The target is a mean nearest-neighbour distance of 3.1225 Å for Mg5In (P-62m), with a tolerance of 0.0010 Å. The setting to be varied is the thickness of a film with (10-10) faces. All runs use PET-OMAD-S in UPET. Runs are possible at 4.8, 9.6, 14.4 and 19.2 Å, and at no other setting.

The first setting is 4.8 Å. It gives 3.0943 Å. The value from the first run is too low. That run used the outermost setting, so nothing lies further in that direction. We therefore turn to 14.4 Å, and obtain 3.1145 Å. This moved toward the target but stopped short. A run further along, at 19.2 Å, gives 3.1218 Å. The result is close enough to 3.1225 Å. The search is complete after three runs.